Among 13 films that contain cadmium, which has a work function of 2.888 eV? We accept a deviation of 0.080 eV. The work function comes from r2SCAN calculations in VASP, one candidate at a time. From earlier calculations, the candidates have these mean nearest-neighbour distances:

```json
[
  {"candidate": "Cd3Se2S(001)", "crystal structure": "Immm", "film": "5.9 Å", "mean nearest-neighbour distance (Å)": 2.736},
  {"candidate": "SrCd(110)", "crystal structure": "CsCl type", "film": "16.9 Å", "mean nearest-neighbour distance (Å)": 3.429},
  {"candidate": "MgZnCdO3(100)", "crystal structure": "P2_1/m", "film": "11.0 Å", "mean nearest-neighbour distance (Å)": 2.087},
  {"candidate": "CdSn2As2(11-20)", "crystal structure": "R-3m", "film": "4.0 Å", "mean nearest-neighbour distance (Å)": 2.636},
  {"candidate": "MgCdSe2(11-20)", "crystal structure": "R-3m", "film": "5.9 Å", "mean nearest-neighbour distance (Å)": 2.702},
  {"candidate": "Li2CdGe(110)", "crystal structure": "Heusler", "film": "9.0 Å", "mean nearest-neighbour distance (Å)": 2.778},
  {"candidate": "MgCd3O4(010)", "crystal structure": "Amm2", "film": "4.3 Å", "mean nearest-neighbour distance (Å)": 2.046},
  {"candidate": "ScCd3(0001)", "crystal structure": "P6_3/mmc", "film": "12.0 Å", "mean nearest-neighbour distance (Å)": 3.025},
  {"candidate": "MgZn2CdO4(010)", "crystal structure": "Amm2", "film": "7.9 Å", "mean nearest-neighbour distance (Å)": 1.910},
  {"candidate": "CaCdAu2(110)", "crystal structure": "Heusler", "film": "9.7 Å", "mean nearest-neighbour distance (Å)": 2.940},
  {"candidate": "Cd5Se4S(100)", "crystal structure": "Immm", "film": "5.9 Å", "mean nearest-neighbour distance (Å)": 2.750},
  {"candidate": "LiCdPtSn(110)", "crystal structure": "F-43m", "film": "4.6 Å", "mean nearest-neighbour distance (Å)": 2.768},
  {"candidate": "CdPt3(111)", "crystal structure": "Cu3Au type", "film": "9.2 Å", "mean nearest-neighbour distance (Å)": 2.783}
]
```

For films that contain cadmium, earlier results show that a larger mean nearest-neighbour distance mostly goes with a smaller work function. This guides the choice.

First comes MgCd3O4(010), with a result of 5.335 eV.

The value is too high. Next comes SrCd(110), whose mean nearest-neighbour distance is larger, at 3.429 Å. It gives 2.882 eV.

This is the crystal we looked for.